# Finding the biaxial strain in the (100) plane that gives Ta2O5 (Cmmm) the minimum direct gap we want

We want the biaxial strain in the (100) plane at which the minimum direct gap of Ta2O5 (Cmmm) reaches 4.471 eV, within 0.008 eV, and we find it with HSE06@PBE calculations in GPAW. Before these calculations, we relax the crystal structures with a different method, PBE. We can only run calculations at -2, -1, 0, +1 and +2 %, so those are the settings we have to work with.

At 0 %, our first calculation gives 4.520 eV. We're above the target, but with a single run we can't tell which direction helps. So we run at -2 % and get 4.569 eV. The linear estimate from the last two runs puts the target at about +2.0 %. So we go to +2 %, the nearest setting we have, which gives 4.412 eV. The target falls between what we get at 0 % and at +2 %. We try +1 %, in between, and it gives 4.467 eV. That falls inside the tolerance around the target, and we are done after four runs. An interpolation between the runs gives about +0.92 % for exactly 4.471 eV.